The aim is to find the strain along [0001] under uniaxial stress at which the minimum direct gap of Sn4SeS7 (R3m) equals 1.08 eV to within 0.01 eV. Calculations were performed with PBE in GPAW. Within this data set, the setting takes the values -2, -1, 0, +1 and +2 % only.

At −1 %, the first calculation yields 0.93 eV. This is below the target. A single run does not show which direction to take, so a second run was made at 0 %, giving 0.97 eV. A straight line through the last two runs reaches the target at about +2.8 %. The nearest available setting is +2 %, which gives 1.08 eV. This meets the target within the tolerance, so the search terminates.